There are 12 crystals of space group Cmmm to choose from. We want one with a density of 6.0 g/cm³, give or take 0.3 g/cm³. Each candidate is calculated in turn with PBE in VASP. The mean atomic mass of every candidate is already known. The table lists it.

| candidate | mean atomic mass (u) |
|---|---|
| IrSe4 | 102 |
| GaSi3S2 | 36 |
| Hf2Si3 | 88 |
| ScTa3F | 121 |
| Sm3H | 113 |
| MnRhBi3 | 157 |
| Sr2SnO3 | 57 |
| SiSe4 | 69 |
| AlSn4 | 100 |
| Be3OsC2 | 40 |
| LiBe4 | 9 |
| Si2N | 23 |

Earlier results give a useful hint, at least for crystals of space group Cmmm. The mean atomic masses and densities mostly move together. So a candidate with a higher mean atomic mass likely has a higher density.

1. The search begins with Sr2SnO3. The calculation gives 3.3 g/cm³.
2. That falls short. Next is AlSn4, whose mean atomic mass is higher at 100 u. The calculation yields 6.1 g/cm³.

The search ends with AlSn4. Its value of 6.1 g/cm³ matches the target of 6.0 g/cm³.